The task is to find the biaxial strain in its plane that gives GaS (single layer) a band gap of 2.28 eV, to within 0.05 eV. The band gap is calculated with r2SCAN+SOC in the unnamed plane-wave code. The settings open to calculation are 0, +1.2, +2.4 and +3.6 %.

The first run, at 0 %, gives 2.92 eV. The opening run sat at one end of the range of settings. Its value is too high. This leaves only the settings on one side. The search continues with +1.2 %, which yields 2.60 eV. The last two runs define a straight line. It meets the target at roughly +2.4 %, so the next run is at +2.4 %. The value is 2.29 eV. The tolerance is satisfied. The search therefore ends.